A target maximum zone-centre phonon frequency without LO shift among crystals that contain aluminium

The task is to find a crystal with a maximum zone-centre phonon frequency without LO shift of 343 cm⁻¹, within 4 cm⁻¹, among 8 crystals that contain aluminium. Each candidate is calculated separately with RPBE in the unnamed code. Earlier calculations give the mean nearest-neighbour distance of every candidate. These values are collected in the following table.

```
candidate  structure  mean nearest-neighbour distance (Å)
TiAlCu2       P4/mmm                                2.686
LiAlO2          R-3m                                1.996
AlAs        wurtzite                                2.497
TiAlRh2       P4/mmm                                2.666
TiAlIr2       P4/mmm                                2.693
Al2NiRu       P4/mmm                                2.577
GaAlAs2         P3m1                                2.503
GaAlP2          P3m1                                2.400
```

Among crystals that contain aluminium, a larger mean nearest-neighbour distance has in earlier results mostly gone together with a lower maximum zone-centre phonon frequency without LO shift. The search draws on this tendency.

A first calculation for GaAlAs2 gives a maximum zone-centre phonon frequency without LO shift of 337 cm⁻¹. The next candidate, AlAs, has a smaller mean nearest-neighbour distance of 2.497 Å, since the last result was too low. It gives 343 cm⁻¹. This lies within the tolerance. This crystal is the one that was sought.